# Which of the crystals of space group Pmn2_1 came closest to the wanted band gap

In this example we had 9 crystals of space group Pmn2_1 and wanted to find one with a band gap of 1.565 eV, within 0.200 eV. We calculated the band gap with HSEsol in VASP 6.6.1, one candidate at a time. All structures had been relaxed with PBEsol before we ran the calculations described here. The mean atomic mass of each candidate was known beforehand and is listed below.

| candidate | mean atomic mass (u) |
|---|---|
| Ga2AsP | 61.3 |
| Li3SbO4 | 25.8 |
| TiGeO4 | 30.7 |
| Cu2BiSbS4 | 73.3 |
| Li3AsO4 | 20.0 |
| LiCuBr2 | 57.6 |
| Li3PO4 | 14.5 |
| Li3BiO4 | 36.7 |
| Li3VO4 | 17.0 |

We used a trend seen in earlier results for crystals of space group Pmn2_1: those with a higher mean atomic mass mostly had a smaller band gap. This guided which candidate we picked. We began with Li3VO4 and obtained a band gap of 5.677 eV. The last value was too high, so we looked for a higher mean atomic mass. With 57.6 u, LiCuBr2 fit, and it gave 3.061 eV. Since the value was too high, the next candidate needed a higher mean atomic mass. We took Cu2BiSbS4 (73.3 u), which gave 1.351 eV. Since the value was too low, the next candidate needed a lower mean atomic mass. We took Ga2AsP (61.3 u), which gave 1.633 eV. Since this matched the target of 1.565 eV closely enough, we had found the crystal we wanted.